Share of La replaced by Lu required for a target lattice parameter a in LaS (rock salt)

Target: a lattice parameter a of 5.40 Å for LaS (rock salt), within 0.03 Å. Variable: share of La replaced by Lu. Method: PET-OMat-S in UPET 0.3.1. The available settings are limited to 0, 25, 50, 75 and 100 %.

Run 1 at 0 % yields 5.88 Å. Run one sat at the edge of the available settings and came out too high. With one side left to search, 25 % is next. Result: 5.77 Å. The value moved toward the target without reaching it, so the next run goes further, to 50 %. It gives 5.66 Å. Right direction, too short a step. The next run, at 75 %, gives 5.52 Å. The last two runs, joined by a straight line, put the target near 96 %. The run at 100 %, the closest setting available, gives 5.38 Å. This meets the target of 5.40 Å within tolerance, so no further runs are needed.